# Worked example: tuning the effective electron mass of Pt2SnTe3SeS2 (single layer) through the strain along a shortest lattice vector under uniaxial stress

Using VASP and vdW-DF-cx, we search for the strain along a shortest lattice vector under uniaxial stress at which Pt2SnTe3SeS2 (single layer) reaches an effective electron mass of 0.921 mₑ within 0.010 mₑ. These values were computed on structures relaxed beforehand with r2SCAN. Calculations are available only at the following settings: -2.4, -1.2, 0 and +1.2 %.

A first calculation at +1.2 % returns 1.039 mₑ. Here the first result is too high, and it came from an extreme setting. That leaves settings on one side only. Taking 0 % next, we obtain 0.928 mₑ. Here the result meets the target within the tolerance, and the search is complete after two runs.